Sought: the pressure that gives AlAuTeSe (Pmm2) a volume per atom of 20.578 Å³ ± 0.200 Å³. Method: PBE+D3(BJ). Program: Quantum ESPRESSO 7.5. Calculations are available only at 0, 2, 4, 6 and 8 GPa.

Run 1: 0 GPa, result 23.690 Å³.
It is known that pressure lowers the volume per atom. As the value so far is too high, the search continued with 4 GPa. The result was 21.748 Å³.
A straight line through the last two runs reaches the target at about 6.4 GPa. The nearest available setting is 6 GPa, which gives 21.119 Å³.
A straight line through the last two results puts the target near 7.7 GPa. At 8 GPa, the nearest setting available, the value is 20.591 Å³.
This is within the tolerance of the target, and the search ends.